# Search of crystals that contain scandium for a set value of maximum zone-centre phonon frequency without LO shift

Calculations with PET-OMAD-S in UPET 0.3.1 are used to find, among 10 crystals that contain scandium, one whose maximum zone-centre phonon frequency without LO shift is 242 cm⁻¹ within 20 cm⁻¹. Candidates are taken one at a time.

The following table lists the mean nearest-neighbour distance of the candidates, drawn from calculations carried out earlier.

```
candidate,structure,mean nearest-neighbour distance (Å)
ScInO3,R3c,2.072
ScNi,CsCl type,2.703
Y2ScAlN4,Cmmm,2.222
ScGaPd2,Heusler,2.725
Sc3Si2Cl,P-3m1,2.658
ScPb2BiS6,Fm-3m,2.672
Sc2TeS2,Immm,2.610
Sc3Ta2,P3m1,2.995
ScTaIn2As2,F222,2.790
ScGa2N3,P3m1,1.968
```

Previous work on crystals that contain scandium shows that a larger mean nearest-neighbour distance usually goes with a lower maximum zone-centre phonon frequency without LO shift. Within crystals that contain scandium, this serves as a guide when choosing which candidate to calculate.

1. First, Sc2TeS2 is calculated, giving a maximum zone-centre phonon frequency without LO shift of 324 cm⁻¹.
2. Too high, so the search moves to a larger mean nearest-neighbour distance. ScGaPd2, at 2.725 Å, yields 234 cm⁻¹.

The search therefore ends here, after two runs, with this crystal as the answer.